A wanted electron affinity among films with (001) faces: work so far

Among 13 films with (001) faces, I am looking for one with an electron affinity of 1.006 eV, within 0.200 eV. I calculate the electron affinity one candidate at a time with HSE06@PBE in GPAW. Before these calculations, the structures had been relaxed with PBEsol. Here are the known values of the band gap for the candidates, taken from earlier calculations.

| candidate | crystal structure | film | band gap (eV) |
|---|---|---|---|
| SnSO(001) | P2_13 | 8.6 Å | 1.588 |
| BaSnPbO4(001) | – | 13 Å, Pb at the surface | 3.667 |
| TaAlO4(001) | P2/c | 4.9 Å | 4.581 |
| SiGe7(001) | C2/m | 8.0 Å, H-capped | 1.736 |
| CaSe(001) | rock salt | 14.7 Å | 3.204 |
| C(001) | Ia-3 | 6.7 Å, H-capped | 3.376 |
| HfO2(001) | – | 8 Å, Hf at the surface | 4.767 |
| RbCl(001) | rock salt | 9.8 Å | 6.050 |
| HfGeO4(001) | I4_1/a | 10.5 Å | 5.608 |
| PtI2(001) | P2_1/c | 10.0 Å | 1.120 |
| Hg2P3Cl(001) | C2/c | 11.2 Å | 0.551 |
| GaN(001) | – | 8 Å, Ga at the surface | 1.375 |
| KHgSe(001) | – | 7 Å, K at the surface | 1.510 |

Among films with (001) faces, earlier results show that a larger band gap mostly goes with a smaller electron affinity. I let this guide which candidate to try.

The first candidate is PtI2(001), with an electron affinity of 5.176 eV.

The value is above the target. I therefore chose RbCl(001), with its larger band gap of 6.050 eV, and got 1.007 eV.

This is the crystal I was looking for, so the search ends after two runs.